Finding the pressure that gives Rb4CuPBr3 (P-6m2) a chosen lattice parameter c

The question now is at which pressure the lattice parameter c of Rb4CuPBr3 (P-6m2) reaches 4.263 Å, to within 0.003 Å. I answer it with RPBE calculations in SIESTA 5.4.2. Keep in mind that the only settings I am able to compute are 0, 0.5, 1 and 2 GPa.

My first calculation is at 0 GPa. It gives 4.329 Å. So far the result is too high, and I know that pressure usually shortens the lattice parameters. That points me to 1 GPa. It gives 4.292 Å. Drawing a straight line through the last two results, I expect the target near 1.78 GPa. I take the closest available setting, 2 GPa, and get 4.264 Å. That meets the target 4.263 Å within the tolerance, and I stop.